Effect of pressure on the density of SiGeN2F2 (Cmmm)

Calculations with PBE+D3(BJ), performed in VASP, are used to determine the pressure at which SiGeN2F2 (Cmmm) attains a density of 4.60 g/cm³, within 0.01 g/cm³. Runs are restricted to the settings 0, 1.5, 3, 4.5 and 6 GPa.

The initial run is made at 0 GPa and gives 4.51 g/cm³. At this stage the result was too low. It is known that pressure raises the density. Accordingly, the search moved to 3 GPa, where the calculated value was 4.66 g/cm³.

A straight line through the last two runs reaches the target at about 1.8 GPa. The nearest available setting, 1.5 GPa, gives 4.60 g/cm³. This satisfies the tolerance. In total the search comprised three runs.